Among 12 crystals with the cubic Laves structure, one with a maximum zone-centre phonon frequency without LO shift of 187 cm⁻¹, within 20 cm⁻¹, is sought. Candidates are calculated one at a time with PBE in VASP. Each candidate comes with a known mean atomic mass, listed below.

| candidate | mean atomic mass (u) |
|---|---|
| Li2Mg | 12.73 |
| HfNi2 | 98.63 |
| MgPt2 | 138.16 |
| ScAl2 | 32.97 |
| Ga2Pb | 115.55 |
| ScNi2 | 54.11 |
| HfAl2 | 77.48 |
| V2Mo | 65.94 |
| CaPd2 | 84.31 |
| KPb2 | 151.17 |
| LiPt2 | 132.37 |
| CsZn2 | 87.89 |

Earlier results for crystals with the cubic Laves structure show that those with a higher mean atomic mass mostly have lower values of maximum zone-centre phonon frequency without LO shift. This guides the choice.

The first candidate is ScAl2, with a maximum zone-centre phonon frequency without LO shift of 460 cm⁻¹.

This is more than the target, which points toward a higher mean atomic mass. Ga2Pb, with 115.55 u, gives 177 cm⁻¹.

The search therefore ends here with the crystal sought.